Calculations with PBE in the unnamed plane-wave code were used to find the share of Cu replaced by Ni that brings the density of states near the Fermi level of AlCu (C2/m) to 0.25 states/eV per atom within 0.01 states/eV per atom. Within this data set, the setting takes the values 0, 20, 60, 80 and 100 % only.

Starting at 100 %, the calculation gives 0.43 states/eV per atom.
A value that is too high at the very end of the range leaves only the settings on one side to be tried, and the search accordingly moved to 60 %, where the result was 0.35 states/eV per atom.
The target has not yet been reached in this direction. A run further on, at 0 %, gives 0.22 states/eV per atom.
Drawing a straight line through the last two points places the target at about 14 %. The run at 20 %, the nearest available setting, gives 0.25 states/eV per atom.
This value lies within the tolerance of the target, and the search stops here.

All runs are summarized in the table below, in the sequence in which they were carried out.

| share replaced (%) | DOS within 0.4 eV of the Fermi level (states/eV per atom) |
|---|---|
| 100 | 0.43 |
| 60 | 0.35 |
| 0 | 0.22 |
| 20 | 0.25 |